Selecting a crystal by its formation energy from among crystals that contain aluminium

Calculations with LDA in VASP are used to identify which of 12 crystals that contain aluminium has a formation energy of -1.2583 eV/atom, to within 0.0400 eV/atom. They are done one candidate at a time.

The mean atomic mass is already known for each candidate and is listed below.

```
candidate	mean atomic mass (u)
Al7AsP6 (R3m)	32.1
Al3In3P2N4 (P3m1)	45.3
KZr2AlO6 (Amm2)	34.5
GaAlAs2 (Cm)	61.6
NbAlRu2 (P4/mmm)	80.5
Al3InSb2As2 (Fmm2)	73.6
Sc3Al3Ga5BN12 (P31m)	31.0
Al2Cu3Ag3 (Pmm2)	71.0
Al3AsPN (P3m1)	33.5
Al3As2P (I-4m2)	43.6
Zn2AlCu5 (I4/mmm)	59.4
Al2In2As3P (Pm)	67.4
```

The choice is guided by earlier results for crystals that contain aluminium, which show that those with a higher mean atomic mass mostly have a higher formation energy.

The first candidate is Al3In3P2N4, and its formation energy comes out as -0.4953 eV/atom. Too high. We move to a lower mean atomic mass and take Sc3Al3Ga5BN12, whose mean atomic mass is 31.0 u. The result is -1.2485 eV/atom. With this value the target of -1.2583 eV/atom is met within the tolerance, and this crystal is taken as the one sought.